Task: among 11 crystals of three elements, find one with a mean nearest-neighbour distance of 1.6784 Å, within 0.0400 Å. Method: PET-OMAD-S. Program: UPET 0.3.1. One candidate per run.

Known mean atomic mass of the candidates:

| candidate | structure | mean atomic mass (u) |
|---|---|---|
| LaOs4Sb12 | Im-3 | 138.88 |
| Lu2MgS4 | spinel | 71.78 |
| LuBS3 | R-3c | 56.39 |
| Ga3P2N | Cmc2_1 | 47.52 |
| Al2NiRu | Heusler | 53.43 |
| Si4Ge5Sn | Imm2 | 59.42 |
| K8Te3Se | Pm-3m | 64.55 |
| InBN2 | P3m1 | 38.41 |
| HfTa2C3 | P2/m | 96.07 |
| KCu4As2 | R-3m | 63.30 |
| Sn4Te3Se | Pm-3m | 117.08 |

Guide for the search: in earlier results for crystals of three elements, the mean nearest-neighbour distance is mostly larger where the mean atomic mass is higher.

First candidate: Ga3P2N. Its mean nearest-neighbour distance comes out at 2.0972 Å. The result is too high. Next is a crystal with a lower mean atomic mass: InBN2, with 38.41 u. It gives 1.7055 Å. This is the crystal we were looking for. No further candidate is needed.